We calculate the Debye temperature of 12 crystals that contain phosphorus one by one with PBEsol in VASP until one reaches 235 K within 10 K. We start from the known mean atomic mass of the candidates, listed below.

```
candidate   structure  mean atomic mass (u)
SrZn2P2         P-3m1                    56
NaCaP           P-62m                    31
Al2PN           P-4m2                    25
Mg2SiPbP4         I-4                    51
AlInSbP          Pmm2                    74
B4Sb3P          P-43m                    55
Ga2In2Sb3P       Amm2                    96
MgZnPI           P3m1                    62
Al5As2P3          R3m                    38
GaIn3Sb2P2        R3m                    90
Li4Zn4Sb3P      P-43m                    57
NaLi2P        Heusler                    17
```

Earlier results establish a rule that holds for crystals that contain phosphorus: as the mean atomic mass rises, the Debye temperature mostly falls. This rule steers the search.

1. The search starts at NaLi2P, whose Debye temperature is 533 K.
2. To bring the result down, we take a crystal with a higher mean atomic mass, namely AlInSbP at 74 u. Its result is 282 K.
3. A straight line through the last two results crosses the target at a mean atomic mass near 85 u. We therefore calculate GaIn3Sb2P2, whose mean atomic mass of 90 u is closest, and get 246 K.
4. The last two results, joined by a straight line, point to a mean atomic mass of about 95 u. Among the candidates left, Ga2In2Sb3P with 96 u is nearest, and its result is 231 K.

With this value within the tolerance, the search has found its crystal after four runs.